Among 14 crystals of three elements, a shear modulus of 18.05 GPa (tolerance 2.00 GPa) is sought. Each candidate is calculated in turn with PET-MAD-S 1.6 using UPET.

Candidates and their volume per atom, from prior calculations:

```
candidate  structure  volume per atom (Å³)
Zn4TeS3         P3m1                 21.71
Ga2SbAs          R3m                 25.84
GaPd3Pb2        R-3m                 18.94
NbVSi2          Pmmm                 14.42
Mg2AlPd        F-43m                 16.47
Al2CdCu        P-3m1                 18.62
AlCuAg          Imma                 15.51
HfMoAs4           Cm                 18.56
Sc4AsN3           Cm                 17.13
Cs2IF         P4/mbm                 40.87
InCuTe2         P3m1                 30.23
Ca2Cl3F       Pmn2_1                 21.39
ZrTiGe2         Amm2                 17.51
AlIn6P7          R3m                 24.93
```

The choice follows a trend seen in earlier results for crystals of three elements: where the volume per atom is larger, the shear modulus is mostly lower. For Cs2IF, the first candidate, the shear modulus comes out as 6.35 GPa. This is too low, so the next candidate has a smaller volume per atom: InCuTe2, with 30.23 Å³. It gives 17.14 GPa. This crystal meets the criterion, so no further candidates are checked.